### Screening crystals that contain gallium by minimum direct gap

The goal is a minimum direct gap of 3.03 eV, within 0.10 eV. The candidates are 11 crystals that contain gallium. We calculate them one after the other with revPBE+D3(BJ), using Quantum ESPRESSO. We did not relax the structures with the same method. The relaxation was done before, with PBEsol.

Below is the mean atomic mass of each candidate. These values are already known.

| candidate | mean atomic mass (u) |
|---|---|
| Zn2Al3GaO8 (Cm) | 29.24 |
| GaIn2AsP2 (Imm2) | 72.71 |
| Ga6AsP5 (P3m1) | 54.01 |
| GaSb (wurtzite) | 95.74 |
| GaInO3 (R-3) | 46.51 |
| Ga2CS (R3m) | 45.88 |
| GaAl3N4 (P3m1) | 25.84 |
| Al2Ga3BN6 (Cm) | 29.83 |
| AlGa2As3 (I-4m2) | 65.20 |
| Al2GaInP4 (R3m) | 45.30 |
| Ga5As3P2 (R3m) | 63.53 |

For crystals that contain gallium, earlier results show that a higher mean atomic mass mostly goes with a smaller minimum direct gap. We use this to pick the next candidate.

Candidate 1 is AlGa2As3. We get a minimum direct gap of 0.92 eV.

The result is too low. Next comes a crystal with a lower mean atomic mass. We take GaAl3N4 (25.84 u) and get 3.42 eV.

A straight line through the last two results reaches the target at a mean atomic mass of about 31.98 u. The nearest remaining candidate is Al2Ga3BN6, with 29.83 u. We get 3.07 eV.

This value is close enough to 3.03 eV. We have found our crystal.